We are looking for a crystal among 12 crystals of space group Amm2 whose density is 7.426 g/cm³, to within 0.300 g/cm³. Each candidate is calculated with r2SCAN in VASP, one after the other.

Below is the mean atomic mass of each candidate, which is available before any of the new calculations.

```
candidate   mean atomic mass (u)
NiCu2Sn                       76
Mn2SeSO8                      29
Ni5IrWMo                      96
Si7Ge                         34
BaLaAuSi3                     93
Si7Pb                         50
Zr3V2MoSi3                    62
ZrNbZn2                       79
Hf2SnPb3O9                    83
ZrHf3N2                      109
Li8ZrSnO8                     22
TaVB2                         63
```

Earlier results for crystals of space group Amm2 show that those with a higher mean atomic mass mostly have a higher density. We use this to guide the choice of candidates. Our first calculation was for Si7Pb. Its density is 3.788 g/cm³. This falls short of the target. A candidate with a higher mean atomic mass is needed, and ZrNbZn2, with a mean atomic mass of 79 u, gives 7.475 g/cm³. This is within the tolerance, so this crystal is the one sought.